We search 13 crystals that contain phosphorus for a maximum atomic spin moment of 1.0 μB, within 0.1 μB, calculating one candidate at a time with r2SCAN in the unnamed code.

Earlier calculations give the mean nearest-neighbour distance of each candidate:

| candidate | structure | mean nearest-neighbour distance (Å) |
|---|---|---|
| Mn2FeP6C6 | P-31m | 1.7109 |
| Ba2CuP2O8 | C2/m | 1.7375 |
| MoP2 | Pa-3 | 2.2969 |
| MnPbPF | P4/nmm | 2.4471 |
| CaMnPF | P4/nmm | 2.3559 |
| Fe3P | I-4 | 2.2785 |
| FeP | Pnma | 2.2218 |
| EuRu4P12 | Im-3 | 2.3483 |
| LiNiP2O7 | C2 | 1.5992 |
| LaMnPO | P4/nmm | 2.4082 |
| MnNi2P | Heusler | 2.4491 |
| Mn3PO7 | R3m | 1.7045 |
| VP2O7 | P2_1 | 1.5590 |

Among crystals that contain phosphorus, a larger mean nearest-neighbour distance mostly goes with a larger maximum atomic spin moment, according to earlier results. This guides our next pick.

1. We begin the search with EuRu4P12 and obtain 6.7 μB.
2. That is too high, so we turn to a crystal with a smaller mean nearest-neighbour distance: VP2O7, with 1.5590 Å. It gives 0.8 μB.
3. A linear estimate from the last two results points to a mean nearest-neighbour distance of about 1.5858 Å. We take LiNiP2O7, at 1.5992 Å the closest remaining candidate, and obtain 1.0 μB.

So this is the crystal we want. The search takes three runs in total.